We set out to find which biaxial strain in the (010) plane gives Ba2LaRuO6 (P-1) a density of 6.36 g/cm³, within 0.01 g/cm³, by calculating with PET-OMat-S in UPET. The calculations can only be run at a fixed set of settings, however: -2.4, -1.6, -0.8 and 0 %.

At -0.8 %, the starting point, the result is 6.33 g/cm³. At this point the value is too low. It is well established that stretching a crystal usually lowers its density, so -2.4 % is the sensible next step. It gives 6.42 g/cm³. A linear estimate from the last two runs points to roughly -1.33 %, so the next run is at -1.6 %, the nearest available, giving 6.38 g/cm³. No available setting hits the target. The neighbouring settings -1.6 % and -0.8 % bracket 6.36 g/cm³, yet both miss it by more than the tolerance allows. The nearest result comes from -1.6 %, with 6.38 g/cm³. Interpolating linearly between them puts the target at roughly -1.28 %.

The table below lists every calculation described above, in the order in which it was carried out.

| strain (%) | density (g/cm³) |
|---|---|
| -0.8 | 6.33 |
| -2.4 | 6.42 |
| -1.6 | 6.38 |